The question here is at which strain along [001] under uniaxial stress the mean nearest-neighbour distance of VMo3P4 (Pmm2) reaches 2.446 Å, within 0.001 Å. We answer it with PBE calculations in SIESTA. The available settings are 0, +1, +2 and +3 %, and no others can be run.

The first result, at +1 %, is 2.440 Å.

So far the result is too low. The physics helps here: stretching a crystal usually moves its atoms apart. Following that, we go to +3 %, which gives 2.446 Å.

With 2.446 Å at +3 %, we are within range of 2.446 Å. The search needed two runs.